# Finding the share of As replaced by Si that gives Mo2As3P (Cm) a target lattice parameter b

The target is a lattice parameter b of 3.247 Å for Mo2As3P (Cm), with a tolerance of 0.001 Å, and the setting to be varied is the share of As replaced by Si. The calculations are done with PBEsol in VASP. Runs can be carried out only at 0, 5.56, 11.11 and 16.67 %, so the answer has to be found among these settings.

Starting at 5.56 %, the calculation returns 3.237 Å.

The result so far is too low, but with only one point the direction of change is not yet known. A second run at 0 % gives 3.247 Å.

This is close enough to the target to end the search, which took two runs in total.